### Mean nearest-neighbour distance of AlInBiAs (R3m) as a function of share of As replaced by P

Target for AlInBiAs (R3m): mean nearest-neighbour distance of 2.547 Å, tolerance 0.004 Å. The setting varied is share of As replaced by P. Calculations use PBE in GPAW. Only 0, 33.3, 66.7 and 100 % are open for calculation.

The first calculation, at 33.3 %, returns 2.566 Å. The value is above target. To find the direction, a second run at 100 % gives 2.531 Å. A straight line through the last two runs reaches the target near 70 %. Nearest available setting 66.7 % gives 2.548 Å. The target is met within tolerance after three runs. No further runs.

The table below lists every run from this entry in order of execution.

| share replaced (%) | mean nearest-neighbour distance (Å) |
|---|---|
| 33.3 | 2.566 |
| 100 | 2.531 |
| 66.7 | 2.548 |